## Search among crystals of space group Amm2 that contain phosphorus for a crystal with a set density

The question addressed is which of 16 crystals of space group Amm2 that contain phosphorus has a density of 5.039 g/cm³, within 0.100 g/cm³. The density is calculated one candidate at a time with PBEsol in VASP 6.6.1.

Each candidate is listed below with its mean atomic mass, which was known beforehand.

```
candidate     mean atomic mass (u)
Ga3InP4                       56.0
Cd2Ag2AsPO8                   48.2
Al2In2SbAs2P                  73.3
Al8Sb6AsP                     65.8
ZnSn5BiAsP2                  100.5
B4AsP3                        26.4
InB3P2N2                      29.7
Mg6SnP                        36.9
Al2B2PN3                      18.6
Al8As5P3                      42.7
W3Mo3B2P2                     92.3
ZrPN3                         32.8
Li4SiSnP4                     29.8
GaIn3SbP3                     78.6
TiPN3                         24.2
Al2GaInAs3P                   61.8
```

Among crystals of space group Amm2 that contain phosphorus, a higher mean atomic mass has mostly been found together with a higher density in earlier results. The choice of the next candidate is guided by this.

A first calculation was made for Mg6SnP, giving 2.838 g/cm³.

To bring the result up, a candidate with a higher mean atomic mass is needed. The next calculation is for Al2GaInAs3P, with a mean atomic mass of 61.8 u, and gives 4.378 g/cm³.

A straight line through the last two results puts the target at a mean atomic mass of about 72.5 u. Of the remaining candidates, Al2In2SbAs2P comes nearest (73.3 u), and it gave 4.637 g/cm³.

A linear estimate from the last two results places the target near a mean atomic mass of 91.1 u. The closest remaining candidate is W3Mo3B2P2, at 92.3 u, for which 12.118 g/cm³ was obtained.

The linear estimate based on the last two results is a mean atomic mass of about 74.3 u. Since GaIn3SbP3, with 78.6 u, comes nearest among the remaining candidates, it was chosen, and 5.003 g/cm³ was found.

With this result, the crystal sought is identified, and the search is stopped.